**The density of HfSe2 (CdI2 type) as a function of biaxial strain in the (0001) plane**

The goal is a density of 7.417 g/cm³ for HfSe2 (CdI2 type), with a tolerance of 0.010 g/cm³. We vary the biaxial strain in the (0001) plane and calculate each case with rev-vdW-DF2 in VASP. Runs can only be made at -0.75, 0, +0.75 and +1.5 %.

A first calculation at 0 % gives 7.501 g/cm³.

Here the result is too high. Since stretching a crystal usually lowers its density, we can tell where to look rather than guess. The next run uses +1.5 %, and it yields 7.331 g/cm³.

The last two runs define a straight line. It meets the target at about +0.74 %, so we take the nearest setting, +0.75 %. The result is 7.415 g/cm³.

This is within the tolerance of the target, so the search ends after three runs.